### Biaxial strain in the (0001) plane and the maximum zone-centre phonon frequency without LO shift of ZrHfSe2S2 (P-3m1)

We seek the biaxial strain in the (0001) plane at which ZrHfSe2S2 (P-3m1) has a maximum zone-centre phonon frequency without LO shift of 311.74 cm⁻¹, within 1.00 cm⁻¹. The answer comes from PBE+D3(BJ) calculations in VASP. The available settings are -2, -1, 0, +1 and +2 %. No others can be used.

At -1 %, the first run yields 321.35 cm⁻¹.
The value is too high. A single run gives no direction, so we try +1 %. The result is 311.11 cm⁻¹.
The result lies within the tolerance. No further runs are needed.